The task is to find, among 12 crystals of 5 elements, one with a mean nearest-neighbour distance of 2.228 Å within 0.060 Å. Candidates are calculated one by one with rVV10 in the unnamed code.

The mean atomic mass of the candidates, known in advance, is listed below.

| candidate | structure | mean atomic mass (u) |
|---|---|---|
| Cd3Sn3Te3SeS2 | Cm | 102 |
| Ti2WTe2Se2S2 | P3m1 | 84 |
| Ta2Nb2Te3Se2S3 | P3m1 | 99 |
| SrZrSnPbO6 | F-43m | 60 |
| CuH12C4Br2N20 | P4nc | 14 |
| PTeH2C8F3 | P-1 | 21 |
| H2C9S2I2N2 | P-1 | 27 |
| Ge4TeSeSO | Pm | 68 |
| NbWTe2SeS | P3m1 | 107 |
| Ge2Sn2TeSe2S | Pm | 88 |
| PtH12C12N2Cl4 | P-1 | 17 |
| V2Sn2TeSeS6 | P3m1 | 62 |

Earlier results for crystals of 5 elements show that those with a higher mean atomic mass mostly have a larger mean nearest-neighbour distance. This guides the choice among the candidates.

Starting with H2C9S2I2N2, the result is 1.427 Å.

To raise the result, a crystal with a higher mean atomic mass is taken: Ge4TeSeSO (68 u). Its result is 2.374 Å.

The last two results, joined by a straight line, call for a mean atomic mass near 62 u. Among those left, V2Sn2TeSeS6 (62 u) is closest. It gives 2.544 Å.

This goes against the rule of thumb: the value for V2Sn2TeSeS6 lies further from the target. Other factors besides the mean atomic mass play a part. To lower the result, a crystal with a lower mean atomic mass is taken: SrZrSnPbO6 (60 u). Its result is 2.244 Å.

Its result meets the target of 2.228 Å within the tolerance, and the search among the crystals ends.